The target is a volume per atom of 16.828 Å³ for LaIr3Si2 (P6/mmm), within 0.030 Å³. We calculate with PBE in the unnamed code to locate the biaxial strain in the (0001) plane that gives it. Runs are available at -3, -2, -1 and 0 % and at no other setting.

The search begins at -3 %, which gives 16.392 Å³.

The value so far is too low. Since stretching a crystal usually gives it more volume, the search moves to -1 %, which gives 16.825 Å³.

That meets the target of 16.828 Å³ within the tolerance, and the search stops after two runs.